Choosing the pressure that gives Cd3Te2Se (P3m1) a wanted lattice parameter c

We want the pressure at which Cd3Te2Se (P3m1) has a lattice parameter c of 10.989 Å, give or take 0.020 Å. To find it we run PBE+D3 calculations with CP2K. Now, runs can be done at 0, 1.5, 3, 4.5 and 6 GPa, but not at any other setting.

We start at 0 GPa, which gives 11.109 Å. What we have so far is too high. Physics helps here: pressure usually shortens the lattice parameters. Following that, the next setting is 1.5 GPa, and it gives 10.987 Å. That result is within the tolerance, and the search ends.